We ask which of 9 crystals of space group R3m has a band gap of 1.23 eV, within 0.10 eV. The band gap is calculated with PBE+D3(BJ) in the unnamed plane-wave code, one candidate at a time. The following table gives the mean atomic mass, already available for all candidates.

```
candidate  mean atomic mass (u)
WSe2                      113.9
AlTlTeO2                   78.2
GaSe                       74.3
WS2                        82.7
InGaZnO4                   44.8
BH12C3N                     4.3
MoS2                       53.4
Bi7Sb                     198.1
BN                         12.4
```

The choice of candidates is guided by earlier results for crystals of space group R3m, in which a higher mean atomic mass usually came with a smaller band gap. The first candidate is AlTlTeO2, and its band gap comes out as 0.00 eV. Since the value is too low, we move to a crystal with a lower mean atomic mass, namely InGaZnO4 at 44.8 u. Its result is 1.18 eV. The search thus ends with this crystal, which matches the target of 1.23 eV within the tolerance. In total it took two runs.